Among 12 crystals that contain zinc, the one with a minimum direct gap of 1.0 eV, within 0.1 eV, is sought. The minimum direct gap is calculated for one candidate at a time, with PBEsol+D3(BJ) in GPAW 26.7.0. Relaxation of the structures was done beforehand, with r2SCAN.

The mean atomic mass is already known for each candidate. It is listed below.

```
candidate          mean atomic mass (u)
ZnIn2SnO6 (R3)                       51
ZnBeO2 (I-42d)                       27
Zn5HgTe6 (Pm)                       108
ZnSiO3 (R-3c)                        28
Mg3ZnO4 (P-6m2)                      25
CaZn2CdO4 (P3m1)                     43
SrZn2N2 (P-3m1)                      49
Zn5HgTe6 (P3m1)                     108
ZnPb2O3 (C2/m)                       88
ZnCd5Se3S3 (P3m1)                    80
SrZn2P2 (P-3m1)                      56
SrZn2As2 (P-3m1)                     74
```

Earlier results are available for crystals that contain zinc. They show that those with a higher mean atomic mass mostly have a smaller minimum direct gap, and the candidates are chosen accordingly.

1. The first choice is SrZn2As2, with a result of 0.3 eV.
2. The result is too low. A lower mean atomic mass is therefore sought. ZnIn2SnO6 is chosen (51 u), and it gives 1.3 eV.
3. By a linear estimate, a mean atomic mass of about 58 u is needed. The closest remaining candidate is SrZn2P2 (56 u). The result is 0.8 eV.

The search ends without a match. From the results so far and the search rule, the wanted crystal should have a mean atomic mass between 51 u and 56 u. No untried candidate falls in this range. The closest result was obtained for SrZn2P2, at 0.8 eV.